At what biaxial strain in the (0001) plane does the minimum direct gap of CdCl2 (R-3m) come to 4.55 eV, within 0.02 eV? To answer this, we ran calculations with HSE06@PBE in GPAW 26.7.0 at a sequence of settings. The structures used here were relaxed beforehand with PBE+D3(BJ). Only the settings 0, +1, +2 and +3 % were available for runs, and no values between them have been computed.

The first run, at 0 %, gave 4.92 eV. After the first run, made at an extreme of the range, came out too high, the direction of the search was fixed, and the following run at +2 % produced 4.68 eV. From a linear estimate based on the last two runs we expected the target at about +3.1 %, so we ran at +3 %, the closest setting available, and obtained 4.55 eV. Since this is within the tolerance, the search was complete.